Which of 12 crystals that contain tellurium has a volume per atom of 32.84 Å³, to within 0.50 Å³? Candidates are calculated one after another with PBEsol in VASP 6.6.1. Each candidate is listed below with its previously known mean atomic mass.

```
candidate     structure  mean atomic mass (u)
Ca2ZrHfTe6       P2_1/c                 111.5
AuBiTeSe            R3m                 153.1
Ba3TeO2          I4/mmm                  95.3
BiSbTe3            Pnma                 142.7
AgAuHg2Te2I2     Pmc2_1                 151.9
ZnBe2CdTe4           Cm                  88.3
Zn3TeSe2           P3m1                  80.3
HfSnTe4            Imma                 134.6
CdSn3Te3Se         Pmmm                 116.3
CsPTeH2O3            Cm                  42.7
CaYScTe2Se2        P2/m                  83.9
CoPdTeO             R3m                  77.2
```

In earlier results for crystals that contain tellurium, those with a higher mean atomic mass have, for the most part, a larger volume per atom. The selection of candidates takes this into account. Ca2ZrHfTe6 is taken as the starting candidate, and its volume per atom is found to be 29.68 Å³. Too low. The search turns to BiSbTe3, whose mean atomic mass of 142.7 u is higher, and finds 32.54 Å³. This lies within the tolerance around the target of 32.84 Å³, so this crystal is the one sought. The search required two runs.